We search 11 crystals of space group Amm2 that contain oxygen for one with a band gap of 2.57 eV, allowing 0.07 eV either way. Each candidate is calculated on its own, with rSCAN in Quantum ESPRESSO. A different method, r2SCAN, was used earlier to relax the crystal structures.

Before we start, the table shows the known mean atomic mass of every candidate.

| candidate | mean atomic mass (u) |
|---|---|
| Sr2HfTiO6 | 49.8 |
| BaTiO3 | 46.6 |
| RbNbO3 | 45.3 |
| Zr3HfO8 | 48.3 |
| MgZn3O4 | 35.6 |
| Sr3ZrHfTiO9 | 48.3 |
| KNbO3 | 36.0 |
| Na3Ta2NbB2O12 | 36.9 |
| BaCaTi2O6 | 36.9 |
| CsNbO3 | 54.8 |
| NaNbO3 | 32.8 |

Earlier results tell us something useful about crystals of space group Amm2 that contain oxygen: when the mean atomic mass is higher, the band gap is mostly larger as well. This guides which candidate we pick.

We begin with Zr3HfO8, and the result is 4.68 eV.

To bring the value down, we go to a crystal with a lower mean atomic mass: NaNbO3, at 32.8 u. This gives 2.57 eV.

This is the one we were after, with the target of 2.57 eV met, and the search ends after two runs.